The question is which of 10 crystals that contain zinc has a minimum optical phonon frequency of 121 cm⁻¹, within 4 cm⁻¹. The minimum optical phonon frequency is calculated for one candidate at a time with PBEsol in Quantum ESPRESSO. The table below lists the mean atomic mass, already known, for each candidate.

| candidate | mean atomic mass (u) |
|---|---|
| MgZnPI (P3m1) | 61.9 |
| ZnCdSe2 (P6_3mc) | 83.9 |
| Ba2ZnN2 (I4/mmm) | 73.6 |
| ZnHg2Te3 (I-4m2) | 141.6 |
| ZnSiCS (P3m1) | 34.4 |
| ZnCd2F6 (P-3m1) | 44.9 |
| Mg5ZnO6 (Cmmm) | 23.6 |
| NaZn3 (Cu3Au type) | 54.8 |
| HfZnO3 (R3c) | 58.4 |
| ZnGa2Se4 (I-4) | 74.4 |

Among crystals that contain zinc, a higher mean atomic mass has mostly gone with a lower minimum optical phonon frequency in earlier results. The choice of candidates follows this trend. First in line is HfZnO3, whose minimum optical phonon frequency is 78 cm⁻¹. Since the result is below the target, the next candidate has a lower mean atomic mass. The choice is Mg5ZnO6 (23.6 u), which gives 170 cm⁻¹. Linear estimation from the last two results suggests a mean atomic mass of about 42.1 u. With 44.9 u, ZnCd2F6 is the nearest candidate left. It yields 44 cm⁻¹. Drawing a straight line through the two latest results gives a mean atomic mass of about 31.9 u. Among the remaining crystals, ZnSiCS (34.4 u) is nearest, with a result of 119 cm⁻¹. Thus the crystal being looked for is found after four runs.